### Setting the density of Zn4SiGe3N8 (P1) by varying the strain along [010] under uniaxial stress

The aim here is to find the strain along [010] under uniaxial stress at which the density of Zn4SiGe3N8 (P1) comes to 5.49 g/cm³, within 0.01 g/cm³. Each step is a PET-OMAD-S calculation run in UPET 0.3.1. Calculations are available only at -2.4, -1.2, 0, +1.2 and +2.4 %, so the answer has to be one of these settings.

The first run, at 0 %, gives 5.53 g/cm³.

At present the result is too high. We know that stretching a crystal usually lowers its density, and this points towards +1.2 %. That setting gives 5.49 g/cm³. This meets the target: at +1.2 % the result is 5.49 g/cm³, after two runs in all.